At what biaxial strain in the (001) plane does the density of Zn2SeS (P-4m2) come to 4.918 g/cm³, within 0.007 g/cm³? This is settled by calculations with PBEsol in VASP. Runs could be performed at -2.4, -1.6, -0.8 and 0 % and at no other settings.

The initial run at 0 % yields 4.831 g/cm³. The result is too low, and because stretching a crystal usually lowers its density, the search moves to −1.6 %, where the value is 4.897 g/cm³.

By a linear estimate from the last two runs, the target lies at about −2.11 %. The nearest setting, −2.4 %, yields 4.933 g/cm³. Neither −2.4 % nor −1.6 %, adjacent among the available settings, gives a result within the tolerance, although the target of 4.918 g/cm³ lies between them. The better of the two is −2.4 %, with 4.933 g/cm³. A straight line through both results meets the target at roughly −2.07 %.